# Locating a target value of maximum zone-centre phonon frequency without LO shift among crystals that contain cobalt

This section describes a search among 16 crystals that contain cobalt for a maximum zone-centre phonon frequency without LO shift of 372.65 cm⁻¹ (tolerance 10.00 cm⁻¹). Candidates were calculated sequentially with SevenNet-0 in SevenNet 0.13.0.

The following table lists, for each candidate, the mean nearest-neighbour distance established in earlier calculations.

| candidate | structure | mean nearest-neighbour distance (Å) |
|---|---|---|
| V2Co | I4/mcm | 2.4057 |
| Fe2CoPdB2 | Cm | 2.0869 |
| CoNiB | Fmmm | 2.1221 |
| Co3NiSiSn | P3m1 | 2.3738 |
| CoPdSi2 | P2_1 | 2.3588 |
| Co3NiCu2 | C2/m | 2.4812 |
| HfCoNiSi2 | I-4m2 | 2.3770 |
| CoPdPt2Si4 | Pm | 2.3850 |
| MnCo9PdPt | P3m1 | 2.5058 |
| AlCo | CsCl type | 2.4725 |
| Li2CoNiO4 | P-3m1 | 1.9855 |
| TiAlCoCu | P4mm | 2.5179 |
| CoCu | C2 | 2.4889 |
| Co5Cu3 | Fmm2 | 2.4937 |
| Fe3Co3S8 | R-3m | 2.1801 |
| CoNiCu2 | Imm2 | 2.4940 |

Previous results for crystals that contain cobalt show a general tendency for the maximum zone-centre phonon frequency without LO shift to be lower when the mean nearest-neighbour distance is larger, and candidates were chosen with this in mind.

1. The first calculation, for MnCo9PdPt, yields a maximum zone-centre phonon frequency without LO shift of 252.74 cm⁻¹.
2. As the result falls short of the target, we turned to CoPdSi2, whose mean nearest-neighbour distance is smaller (2.3588 Å). The calculated value is 357.80 cm⁻¹.
3. The value lies below the target. The next candidate, CoNiB, has a smaller mean nearest-neighbour distance of 2.1221 Å and yields 500.88 cm⁻¹.
4. Since the result is too high, a candidate with a larger mean nearest-neighbour distance was selected, namely Fe3Co3S8 (2.1801 Å), which gives 377.88 cm⁻¹.

This crystal meets the requirement, and no further candidates were examined.